# Lattice parameter c of SiGe (P3m1) as a function of pressure

For SiGe (P3m1), the pressure is to be found at which the lattice parameter c equals 15.8725 Å to within 0.0200 Å. The question is answered by calculations with r2SCAN, using the unnamed code. No settings other than 0, 1.5, 3, 4.5 and 6 GPa were considered in the calculations.

The value obtained in the first run, at 0 GPa, is 16.0547 Å.

The next run used 3 GPa, which gave 15.8810 Å. This setting was chosen on the side indicated by physics, since pressure usually shortens the lattice parameters and the preceding value was too high.

With 15.8810 Å at 3 GPa, the target is reached. The search required two runs.